ZnO (wurtzite): control of the basal-plane phonon-limited electron mobility at 300 K by variation of the pressure

The question addressed here is which pressure yields a basal-plane phonon-limited electron mobility at 300 K of 296 cm²/(V s) for ZnO (wurtzite), within 3 cm²/(V s). It is answered by PBEsol calculations in Quantum ESPRESSO. The mobility also draws on other calculations: HSE06 bands from VASP, and GGA electron–phonon couplings from Quantum ESPRESSO. The set of settings for which runs are possible is limited to 0, 2, 4, 6 and 8 GPa.

The search is started at 4 GPa, which yields 309 cm²/(V s). As the value is too high and one run gives no indication of the direction to take, the calculation is repeated at 8 GPa, yielding 280 cm²/(V s). A straight line through the last two results reaches the target at about 5.8 GPa. The nearest available setting, 6 GPa, gives 297 cm²/(V s). The target value, 296 cm²/(V s), is thus reached within the tolerance, and the search was stopped.